### Which of the crystals of four elements reaches a wanted maximum zone-centre phonon frequency without LO shift

I look among 13 crystals of four elements for one with a maximum zone-centre phonon frequency without LO shift of 927.3 cm⁻¹ within 30.0 cm⁻¹, calculating each candidate in turn with SevenNet-0 in SevenNet.

The table gives the known mean atomic mass of each candidate.

```
candidate           mean atomic mass (u)
TiGe2SnO6 (Fm-3m)                     41
Li2NbBiO6 (R-3)                       41
Mn6InSnC2 (P4/mmm)                    59
MoSnPbO6 (P312)                       58
Cd2Hg2Te3Se (Pmm2)                   136
Si3Ge2SnN8 (Pm)                       33
TiSiPb2O6 (P4/mmm)                    59
Li2V3MnO8 (R3m)                       25
SrMnAgAs2 (I-4m2)                     80
RbLiTa2O6 (Pmm2)                      55
Sc2TiSiO7 (Cm)                        25
ZrNbGe2O6 (P4/mmm)                    43
AlAgGe2O6 (R-3)                       38
```

My choice was guided by earlier results for crystals of four elements. In these, a higher mean atomic mass mostly comes with a lower maximum zone-centre phonon frequency without LO shift.

1. For Cd2Hg2Te3Se, the first candidate, I get 149.2 cm⁻¹.
2. Since the value is below the target, I choose RbLiTa2O6, whose mean atomic mass is lower at 55 u. Its result is 804.1 cm⁻¹.
3. The last result falls short, so I turn to TiGe2SnO6, whose mean atomic mass of 41 u is lower. This gives 904.7 cm⁻¹.

This is the crystal I was looking for.